### Finding the pressure at which GeO2 (rutile) has a given band gap

We want the band gap of GeO2 (rutile) to be 1.92 eV, within 0.04 eV. The question is which pressure gives this. Calculations with LDA in SIESTA answer it. The runs can be done at 0, 4, 8, 12 and 16 GPa. No other settings are possible.

The first run is at 0 GPa. It gives 1.29 eV. The first run used a setting at one end of the range, and its value is too low. Only settings on one side remain. The next run uses 8 GPa. It gives 1.71 eV.

A straight line through the last two runs reaches the target at about 12.0 GPa. The nearest setting available is 12 GPa. It gives 1.91 eV. The result lies within the tolerance. We are done after three runs.

The table below lists all runs described above, in the order in which they were made.

| pressure (GPa) | band gap (eV) |
|---|---|
| 0 | 1.29 |
| 8 | 1.71 |
| 12 | 1.91 |